Target: an electron affinity of 4.32 eV ± 0.03 eV for CdTe (wurtzite). Setting varied: thickness of a film with (10-10) faces. Method: LDA, run in VASP 6.6.1. The accessible settings are limited to 3.9, 7.9, 11.8 and 15.7 Å.

At 3.9 Å the first run gives 3.75 eV. An extreme setting was tried first, and its value is too low. The search therefore moves to the remaining side, starting with 7.9 Å, which yields 4.08 eV. The step helped but did not reach the target. A run further on, at 11.8 Å, yields 4.20 eV. Right direction, too short a step. Going further, to 15.7 Å, gives 4.30 eV. This matches the target of 4.32 eV within the tolerance, so the search ends after four runs.